Goal: find the pressure at which the lattice parameter a of Mg3Sb2 (P-3m1) reaches 4.4883 Å, within 0.0040 Å. Calculations with PET-OMAD-S in UPET are used to answer this. Of all possible settings, only 0, 1, 2 and 3 GPa can be used in a run.

First run at 0 GPa: 4.5476 Å.

With the value too high and the fact that pressure usually shortens the lattice parameters, 1 GPa is the next setting to run. It yields 4.5181 Å.

The target should fall at about 2.0 GPa, going by a straight line through the last two runs. 2 GPa is the nearest available choice and gives 4.4889 Å.

That is within tolerance, so the search stops here.